We sought the crystal among 9 crystals of four elements whose maximum zone-centre phonon frequency without LO shift is 152.29 cm⁻¹, within 20.00 cm⁻¹. The maximum zone-centre phonon frequency without LO shift was calculated for one candidate at a time with PBEsol in VASP 6.6.1.

For all candidates, the mean atomic mass is known in advance, as listed below.

```
candidate   structure  mean atomic mass (u)
HfAl2PbO6      P4/mmm                 53.56
NaIn3P2Te2      P-4m2                 85.57
CsKNb2O6       P4/mmm                 45.38
Ca6SbPN2       P4/mmm                 42.12
K2ZnCdBi2       P-6m2                112.32
ZnAlAsSe          R3m                 61.56
BaNb2PbO6       Fm-3m                 62.63
In4SbAsP2          Cm                 89.74
Mg4HfSnO8        P2/m                 37.32
```

The search is guided by a trend seen in earlier results for crystals of four elements. In these, a higher mean atomic mass is mostly accompanied by a lower maximum zone-centre phonon frequency without LO shift.

1. The first calculation, for BaNb2PbO6, gave 720.69 cm⁻¹.
2. With the result above the target, we turned to K2ZnCdBi2, whose mean atomic mass of 112.32 u is higher. It yielded 163.03 cm⁻¹.

It is therefore the crystal that was looked for. The search required two runs.